Finding the biaxial strain in the (001) plane that sets the minimum direct gap of CaF2 (fluorite)

Which biaxial strain in the (001) plane brings the minimum direct gap of CaF2 (fluorite) to 10.14 eV? We accept results within 0.04 eV. Each run is done with VASP 6.6.1 at the G0W0@PBEsol level. All calculations start from structures relaxed with PBEsol. Runs can be done at 0, +1.5, +3 and +4.5 % and nowhere else. Any answer has to come from one of these settings.

Run 1 is at 0 % and gives 10.94 eV. Run one sat at the edge of the available settings. The value it gave was too high. So the search can only move one way from here. Next up is +1.5 %, which gives 10.69 eV. A straight line through the last two runs reaches the target at about +4.8 %. The nearest available setting is +4.5 %, which gives 10.16 eV. This matches 10.14 eV within the tolerance. No further runs are needed.

Below is a record of each run. The first row is the first run made.

```
strain (%),minimum direct gap (eV)
0,10.94
1.5,10.69
4.5,10.16
```